### Selecting one of the crystals of four elements by its band gap

Among 11 crystals of four elements, we look for one with a band gap of 1.30 eV within 0.10 eV. The band gap is calculated for one candidate at a time with B3LYP in VASP. The structures were not relaxed with the method used here but with r2SCAN.

The candidates and their known mean atomic masses are listed below.

| candidate | structure | mean atomic mass (u) |
|---|---|---|
| HgPb5Te3S3 | P3m1 | 142.96 |
| In6SbAsP4 | C222 | 84.12 |
| AlIn5As3P3 | Cm | 76.56 |
| BaSrTi2O6 | P4/mmm | 41.67 |
| Cu2ZnSnSe4 | I-4 | 78.38 |
| SnPb4Se2S3 | I4/mmm | 120.16 |
| Zr2HfTiO8 | P2 | 44.73 |
| Y6AlGaC2 | R-3m | 65.42 |
| Hf2TiMoO8 | Pmm2 | 52.40 |
| Ca2ScNbO6 | P4/mmm | 31.40 |
| CaTiSO2 | P4/mmm | 30.40 |

The choice of candidates is guided by earlier results for crystals of four elements. In these, the band gap is mostly smaller when the mean atomic mass is higher.

The first calculation, for Ca2ScNbO6, gives 2.97 eV. This result is too high, so the next candidate should have a higher mean atomic mass. It is AlIn5As3P3, with a mean atomic mass of 76.56 u, and gives 1.36 eV. The crystal therefore meets the target. No further candidates were examined.